**Thickness of a film with (110) faces as a handle on the mean nearest-neighbour distance of TlBr (rock salt)**

Using PET-MAD-S 1.6 in UPET 0.3.1, we vary the thickness of a film with (110) faces for TlBr (rock salt) until its mean nearest-neighbour distance comes to 3.1919 Å, within 0.0060 Å. Keep in mind that runs can be done only at 4.6, 9.3, 13.9 and 18.6 Å.

The first run, at 9.3 Å, gives 3.1287 Å. The value is below the target. Since one run gives no direction, we try 13.9 Å next, which gives 3.1673 Å. The last step went the right way but not far enough, so we go further, to 18.6 Å. It gives 3.1961 Å. This is within the tolerance, so the search ends here.

The runs described above are listed here in the sequence in which they were done.

```
thickness (Å)  mean nearest-neighbour distance (Å)
9.3                                         3.1287
13.9                                        3.1673
18.6                                        3.1961
```